Which biaxial strain in the (0001) plane gives ZnCd2Hg2Te5 (R3m) a volume per atom of 35.837 Å³? The tolerance is 0.050 Å³. Runs with MACE-MPA-0 in MACE 0.3.16 settle this. Only the settings -0.75, 0, +0.75 and +1.5 % are available for runs.

The search starts at 0 %. The value there is 35.500 Å³.

It is known that stretching a crystal usually gives it more volume. The value reached so far is too low. The next run therefore uses +1.5 %. Its result is 36.205 Å³.

By a linear estimate, the target lies near +0.72 %. The next run uses +0.75 %, which is nearest. It gives 35.853 Å³.

The tolerance is met. The search is complete after three runs.